For Si2SnO6 (C2), the pressure is sought that yields a density of 4.17 g/cm³, with a tolerance of 0.04 g/cm³. Answers are obtained from PBE calculations carried out with VASP. The available runs are restricted to settings of 0, 3, 6 and 9 GPa.

We begin at 0 GPa, which gives 3.36 g/cm³. The current value is too low. As pressure raises the density, the appropriate next setting is 3 GPa, for which the calculation returned 3.67 g/cm³. A linear estimate from the last two runs gives about 7.8 GPa. The nearest setting that can be used is 9 GPa, yielding 4.15 g/cm³. The result agrees with the target of 4.17 g/cm³ within the tolerance, which concludes the search.

For reference, the complete sequence of runs is given in the following table.

```
pressure (GPa),density (g/cm³)
0,3.36
3,3.67
9,4.15
```